At which biaxial strain in the (10-10) plane does the in-plane stress of ZrTi2N3 (P-3m1) come to -19.792 GPa, within 2.000 GPa? We answer this with PBEsol calculations in VASP. Runs are available at -3, -1.5, +1.5 and +3 % and at no other setting.

We start at +1.5 % and obtain 8.017 GPa. It is known that more stretching needs more tensile stress. As the present result is too high, the search continues with -3 % and finds -18.744 GPa. That meets the target of -19.792 GPa within the tolerance, and the search stops after two runs.